The aim was to find, among 13 crystals that contain gallium, a crystal with a formation energy of -0.453 eV/atom within 0.020 eV/atom. Calculations used PET-OMAD-S in UPET 0.3.1, one candidate after another. Earlier calculations provide the volume per atom for all candidates. The table lists them.

```
candidate,structure,volume per atom (Å³)
AlGaS3,R3c,17.52
GaInP2,R3m,22.75
Al2GaInSb2As2,Pm,27.08
AlGa2Sb3,P6_3mc,28.71
GaInSbP,Pmm2,26.77
Ga2AsN,Cm,16.14
Ga6Sb5As,Cm,27.48
Al3Ga3As2N4,Cm,13.91
AlGa3SbP3,R3m,22.05
AlGa2P3,I-4m2,20.23
Al2GaAs2P,P3m1,21.98
Al3GaAs2N2,Fmm2,15.89
AlGaIn3Sb5,Pm,32.19
```

Among crystals that contain gallium, a larger volume per atom mostly goes with a higher formation energy, according to earlier results. This trend guided the search.

The first calculation, for AlGaS3, gives -0.829 eV/atom.

The value is too low. The next candidate, GaInSbP, has a larger volume per atom of 26.77 Å³ and gives -0.135 eV/atom.

A linear estimate places the target near a volume per atom of 22.53 Å³. The closest remaining candidate is GaInP2, with 22.75 Å³, which gives -0.269 eV/atom.

The value is too high. The next candidate, AlGa2P3, has a smaller volume per atom of 20.23 Å³ and gives -0.456 eV/atom.

Its value matches -0.453 eV/atom within the tolerance, so this crystal is the one we looked for.